To find the biaxial strain in the (001) plane at which the density of ZnS (zinc blende) comes to 4.06 g/cm³, give or take 0.01 g/cm³, I did a series of PET-OMat-S runs in UPET. Runs are possible at -3, -1.5, 0, +1.5 and +3 % and at no other settings.

First run: 0 %, result 4.00 g/cm³.

The result so far is too low. Since stretching a crystal usually lowers its density, I moved to -1.5 %, which gives 4.06 g/cm³. This meets the target of 4.06 g/cm³ within the tolerance, and I stopped after two runs.